Which of 9 crystals of space group Cm that contain sulfur has a band gap of 0.455 eV, within 0.030 eV? I calculated the band gap with vdW-DF-cx in SIESTA, one candidate at a time. I used crystal structures that had already been relaxed with r2SCAN+D3(BJ).

Here is the mean atomic mass of each candidate, known in advance:

| candidate | mean atomic mass (u) |
|---|---|
| Mo4Se5S3 | 73 |
| Ta4Se5S3 | 101 |
| WMoSeS3 | 76 |
| Pt4Te3Se4S | 126 |
| Re4Se5S3 | 103 |
| TaNbS4 | 67 |
| HfSn2SeS5 | 73 |
| Hf4Se3S5 | 93 |
| TaW3Se3S5 | 94 |

Earlier results offer a useful hint for crystals of space group Cm that contain sulfur. Those with a higher mean atomic mass mostly have a smaller band gap, so I chose with that in mind.

1. I began with Hf4Se3S5 and got 0.755 eV.
2. Since the value is too high, I chose Ta4Se5S3, with a mean atomic mass of 101 u, which is higher. The result is 0.000 eV.
3. A linear estimate points to a mean atomic mass of roughly 96 u. Among the remaining crystals, TaW3Se3S5 is closest at 94 u, and its result is 0.000 eV.

The window I ended up with runs from 93 u to 94 u. That is where the mean atomic mass of the crystal I wanted ought to fall, given the rule I followed and the numbers from three runs. But none of the candidates I had yet to try has a mean atomic mass inside it. The closest was Hf4Se3S5, at 0.755 eV.